The question is at which strain along [100] under uniaxial stress the transverse strain of Si2SnO6 (C2) reaches −0.9 %, within 0.1 %. Calculations with PET-MAD-S 1.6 in UPET answer it. The only settings that can be computed are -3, -1.5, +1.5 and +3 %.

At −3 %, the first run gives 0.8 %. At this point the value is too high. The relevant fact is that a crystal that is stretched in one direction usually shrinks across it. This points to +1.5 % as the next setting. The run gives −0.4 %. A linear estimate from the last two runs puts the target near +3.4 %. The closest setting that can be used is +3 %. The run there gives −0.9 %. This is within the tolerance of the target. The search stops here.